Adjustment of the lattice parameter a of PbSe (rock salt) by variation of share of Se replaced by Te

The aim is to find the share of Se replaced by Te at which the lattice parameter a of PbSe (rock salt) reaches 6.282 Å, within 0.020 Å. This is determined by calculations with PBEsol in Quantum ESPRESSO. No settings other than 0, 25, 50, 75 and 100 % are accessible in the calculations.

Starting at 100 % gave 6.435 Å. The first run was made at the extreme end of the available settings, and its result was too high. Only settings on one side therefore remain, and 50 % was taken next. It gave 6.274 Å.

This is within the tolerance of the target, and the search was ended after two runs. If exactly 6.282 Å is required, interpolation between the runs gives a setting of about 52.5 %.